The question was which of 10 crystals that contain nitrogen has a band gap of 1.44 eV, within 0.06 eV. The band gap was calculated with LDA in CP2K, for one candidate at a time. Structural relaxation had been carried out beforehand with PBEsol.

Known values of the mean atomic mass for all candidates are listed below.

\begin{tabular}{lr}
\hline
candidate & mean atomic mass (u) \\
\hline
Zr2AlN (P6\_3/mmc) & 55.9 \\
ZrN (NiAs type) & 52.6 \\
AlGaAsN (P3m1) & 46.4 \\
Al2GaInN4 (P3m1) & 36.8 \\
ScAlN2 (Imma) & 25.0 \\
B6PN5 (P31m) & 13.8 \\
Sc3In2N5 (I4/mmm) & 43.5 \\
In2B2AsPN2 (Pm) & 48.1 \\
Al2Ga3SbN6 (P3m1) & 39.1 \\
MnSiN2 (Pna2\_1) & 27.8 \\
\hline
\end{tabular}

For crystals that contain nitrogen, a higher mean atomic mass has been found in earlier results to go mostly with a smaller band gap. The choice was guided by this.

First, Sc3In2N5 was calculated, with a result of 0.30 eV.

Too low a result was obtained, and the next candidate, MnSiN2, was picked for its lower mean atomic mass of 27.8 u. Its result is 1.42 eV.

The tolerance is met, so this is the crystal that was being looked for.